At which pressure does the mean nearest-neighbour distance of GaAlAs2 (P3m1) reach 2.471 Å, within 0.001 Å? Calculations with PET-OMat-S in UPET 0.3.1 answer this. Calculations are available only at 0, 0.5, 1, 1.5 and 2 GPa.

At 2 GPa, the first run gives 2.459 Å. 1 GPa comes next and gives 2.471 Å. It was chosen because the value so far is too low and pressure usually brings the atoms closer together. That lies close enough to the target of 2.471 Å, and the search stops here.